Which biaxial strain in the (001) plane sets the mean nearest-neighbour distance of PtS (P4_2/mmc) to a given value

Calculations with PBEsol in the unnamed code were used to find the biaxial strain in the (001) plane at which the mean nearest-neighbour distance of PtS (P4_2/mmc) is 2.304 Å, within 0.001 Å. The setting can only take the values -0.75, 0, +0.75 and +1.5 %.

First run, at 0 %: 2.306 Å. Current result: too high. Stretching a crystal usually moves its atoms apart, so the correction points one way, and -0.75 % is the next run. It gives 2.303 Å. The target was 2.304 Å, and this result is within the tolerance, which ends the search. The exact value 2.304 Å lies at about -0.500 %, by interpolation between runs.